The question is which biaxial strain in the (0001) plane brings the density of MgCdTe2 (R3m) to 4.63 g/cm³, within 0.01 g/cm³. Calculations with PET-OMat-S in UPET 0.3.1 answer it. The available settings are -0.75, 0, +0.75 and +1.5 %. No others can be run.

At 0 %, the first result is 4.59 g/cm³.

So far the result is too low. Since stretching a crystal usually lowers its density, the next setting is −0.75 %. It gave 4.63 g/cm³.

This is within the tolerance. The search ends.